Goal of this workflow: a density of 6.857 g/cm³ (within 0.008 g/cm³) for HfTiO4 (Pmmm), reached by adjusting the strain along [010] under uniaxial stress. Each run is a PET-OMat-S calculation in UPET 0.3.1. Only the following settings are available for runs: -1.5, -0.75, 0, +0.75 and +1.5 %.

Our first setting is −0.75 %, which gives 6.879 g/cm³. We know that stretching a crystal usually lowers its density. With the current value too high, the workflow steps to 0 % and obtains 6.840 g/cm³. The search ends without a match. The target 6.857 g/cm³ lies between the results for −0.75 % and 0 %, which are neighbouring settings, but neither result is within the tolerance. The closest is 0 %, with 6.840 g/cm³. A straight line between the two results reaches the target at about −0.33 %.